The task is to find the biaxial strain in its plane at which TaWMoS6 (single layer) has a film height of 3.07 Å, within 0.01 Å. The runs use PBEsol in GPAW 26.7.0. Results can be obtained for -1.2, 0, +1.2 and +2.4 %, and for no other settings.

The first run, at 0 %, gives 3.13 Å.

Since the value is too high and a single run gives no direction, a second run follows at +1.2 %, with 3.10 Å.

A straight line through the last two runs reaches the target at about +2.4 %. The nearest available setting is +2.4 %, which gives 3.07 Å.

The search therefore ends here, after three runs, with a result close enough to 3.07 Å.

For reference, here are all the runs in the sequence in which they were made.

```
strain (%),height (Å)
0,3.13
1.2,3.10
2.4,3.07
```